We next determine the biaxial strain in the (001) plane that gives Si3GeO8 (Cmmm) a band gap of 6.49 eV, within 0.01 eV, through a series of PBE0@PBE calculations in GPAW. The geometries used throughout were relaxed beforehand with PBEsol, a different method from the one used for the properties. Runs are available at 0, +0.8, +1.6 and +2.4 % and at no other settings.

Our first calculation was done at 0 %. It yields 6.70 eV. Because the first run was already at a limit of the range and came out too high, the remaining choices all fall on one side. +0.8 % was next in line and produced 6.59 eV. Following a straight line through the two most recent runs, we expect the target around +1.53 %. At +1.6 %, the nearest available setting, we obtain 6.49 eV. This is close enough to 6.49 eV to satisfy the tolerance, and the search stops at this point.